Among 13 crystals that contain niobium, one is sought whose shear modulus equals 99 GPa to within 4 GPa. Candidates are calculated in turn with PET-OMat-S, using UPET.

The table below gives, for each candidate, the volume per atom obtained in earlier calculations.

| candidate | structure | volume per atom (Å³) |
|---|---|---|
| Ta4Nb2CN5 | Pm | 11.7 |
| Zr2NbGe6 | C222 | 17.7 |
| HfNbO4 | Pc | 11.5 |
| KNbCdWO6 | F-43m | 13.2 |
| NaNbS2 | P6_3/mmc | 18.2 |
| NbFePb2O6 | Amm2 | 13.7 |
| NbMo2Si6 | C222 | 13.9 |
| NbCo6Mo | P4/mmm | 11.8 |
| TiNb2N3 | I4/mmm | 10.6 |
| Nb4V2C3N3 | C2/m | 10.6 |
| Nb2Mo2Se5S | Pm | 19.6 |
| NbNiSi4 | R-3m | 15.0 |
| Ta5NbPtIr | Pmm2 | 17.4 |

Within crystals that contain niobium, earlier calculations show that a lower shear modulus mostly accompanies a larger volume per atom. Candidates are chosen with this in mind.

Zr2NbGe6 is calculated first and gives 79 GPa. As the result falls short of the target, the next candidate should have a smaller volume per atom. Ta5NbPtIr, with 17.4 Å³, gives 99 GPa. This value agrees with the target of 99 GPa within the tolerance, so this crystal is the one sought.